**Searching among crystals of two elements for a target phonon-limited resistivity at 300 K**

Which of 10 crystals of two elements has a phonon-limited resistivity at 300 K of 21.1 μΩ cm, within 0.5 μΩ cm? To answer this, the phonon-limited resistivity at 300 K was calculated one candidate at a time using r2SCAN in the unnamed plane-wave code. Earlier calculations provide the Drude plasma energy of all the candidates, and these values are collected in the following table.

| candidate | structure | Drude plasma energy (eV) |
|---|---|---|
| Ta2C | Pnnm | 3.32 |
| NiW | P4/mmm | 6.41 |
| Cu2Ru | Immm | 6.47 |
| AgPt2 | I4/mmm | 6.02 |
| TaMo2 | P4/mmm | 7.05 |
| Nb3W | Fm-3m | 8.60 |
| Zr2Si | I4/mcm | 3.55 |
| NbB | Cmcm | 4.93 |
| NiRh2 | Immm | 6.11 |
| Cu4Mo | I4/m | 3.06 |

The choice of candidates was guided by earlier results for crystals of two elements, which show that those with a higher Drude plasma energy mostly have a lower phonon-limited resistivity at 300 K.

Starting with NbB, the phonon-limited resistivity at 300 K comes out as 9.7 μΩ cm. As this is too low, a crystal with a lower Drude plasma energy was needed, so Cu4Mo (Drude plasma energy of 3.06 eV) came next and gave 42.7 μΩ cm. The result is too high, which points to a higher Drude plasma energy. The next candidate is therefore Zr2Si, with a Drude plasma energy of 3.55 eV, and it gives 20.5 μΩ cm. A straight line through the last two results puts the target at a Drude plasma energy of about 3.54 eV. Of the remaining candidates, Ta2C comes closest with 3.32 eV, and it gives 21.0 μΩ cm. This meets the target of 21.1 μΩ cm within the tolerance, so the search ends with this crystal after four runs.